The task is to find the pressure at which ZrHfO4 (Pmmn) has a volume per atom of 10.78 Å³, give or take 0.01 Å³. We use PBEsol in VASP 6.6.1 and try one setting after another. Only 0, 1.5, 3 and 4.5 GPa are available as settings for the runs, and any answer must be chosen from among them.

A first run at 0 GPa gives us 10.94 Å³. With a value that is too high, we can use what physics tells us to pick the next setting. In this case pressure lowers the volume per atom, which points toward 3 GPa, and that setting gives 10.78 Å³. That result is close enough to the target, 10.78 Å³, and the search ends after two runs.